We search 10 crystals of space group C2/m that contain nitrogen for one with a density of 15.1 g/cm³ to within 0.3 g/cm³, computing each candidate in turn with PBE in CP2K 2026.2.

For all candidates, the mean atomic mass is available beforehand:

| candidate | mean atomic mass (u) |
|---|---|
| Ti2VCN2 | 31.1 |
| ZrMo5N6 | 54.6 |
| HfMo5N6 | 61.9 |
| HfTa2W4N7 | 98.1 |
| Sc4InN5 | 36.5 |
| ZrHf3N4 | 85.3 |
| Ti4AlN5 | 28.8 |
| Sc5AlN6 | 28.0 |
| Nb2Mo4N3 | 68.0 |
| TiMo5N6 | 51.0 |

Guided by earlier results for crystals of space group C2/m that contain nitrogen, in which the density is mostly higher where the mean atomic mass is higher, the search proceeds accordingly.

First, Ti2VCN2 is calculated, yielding 5.4 g/cm³. Too low: the next candidate needs a higher mean atomic mass. ZrHf3N4, at 85.3 u, yields 12.1 g/cm³. The value is too low. Next comes HfTa2W4N7, with a higher mean atomic mass of 98.1 u, giving 15.1 g/cm³. This crystal meets the target of 15.1 g/cm³ within the tolerance, so the search stops here.